The search covers 11 crystals of three elements, looking for a minimum direct gap of 0.9 eV with a tolerance of 0.2 eV. Each candidate is calculated separately with G0W0@PBEsol in VASP 6.6.1. Structural relaxation preceded these calculations and used r2SCAN.

The mean atomic mass of each candidate is already known and listed below.

| candidate | mean atomic mass (u) |
|---|---|
| Al4AsP3 (Pm) | 34.47 |
| ZnPt3O6 (Cmmm) | 74.66 |
| TaIrGe (half-Heusler) | 148.60 |
| PtSnS4 (P-4m2) | 73.67 |
| Ta3NbO10 (P1) | 56.84 |
| K2SeBr6 (Fm-3m) | 70.73 |
| RbCdF3 (cubic perovskite) | 50.97 |
| AlBiO3 (P6_3/mmc) | 56.79 |
| HfSnS4 (P-4m2) | 70.91 |
| ZrTi3O8 (P-4m2) | 30.23 |
| Na3YF6 (Fm-3m) | 27.19 |

For crystals of three elements, earlier results link a higher mean atomic mass with a smaller minimum direct gap in most cases, which indicates where to look next.

1. The first candidate is AlBiO3, with a minimum direct gap of 2.5 eV.
2. Since the result exceeds the target, the next choice is ZnPt3O6, whose mean atomic mass of 74.66 u is higher. It yields 1.0 eV.

This crystal meets the target of 0.9 eV, so the search ends after two runs.